We want a crystal among 10 crystals of space group P4/mmm whose mean nearest-neighbour distance is 2.8660 Å to within 0.0500 Å. Each candidate is calculated separately with PBE in VASP 6.6.1. The candidates and their known mean atomic masses:

```
candidate   mean atomic mass (u)
LuSc2AlO6                     39
AlMo                          61
Pb2SbI                       166
GaInTeSe                      98
RbNaMg2F6                     27
Sr2TiMnO6                     37
Sr3HfTi2O9                    45
MgTiPd2                       71
Sr2ScTaO6                     50
CaSn2Pb                      121
```

The choice follows a trend from earlier results for crystals of space group P4/mmm: where the mean atomic mass is higher, the mean nearest-neighbour distance is mostly larger as well.

For MgTiPd2, the first candidate, the calculated mean nearest-neighbour distance is 2.7365 Å. To raise the value, the next choice has a higher mean atomic mass: GaInTeSe, with 98 u, giving 2.8983 Å. This crystal is the match, and the search concludes.